We searched for the pressure that brings the lattice parameter c of Re (hcp) to 4.416 Å within 0.003 Å, using r2SCAN in VASP. The possible settings are 0, 5, 10 and 15 GPa, and no others.

At 0 GPa, the starting value is 4.469 Å. 5 GPa is run next, because the value is too high and pressure usually shortens the lattice parameters. It gives 4.451 Å. A straight line through the last two runs reaches the target near 14.7 GPa. The nearest available setting, 15 GPa, gives 4.417 Å. This lies close enough to the target of 4.416 Å, and the search is complete after three runs.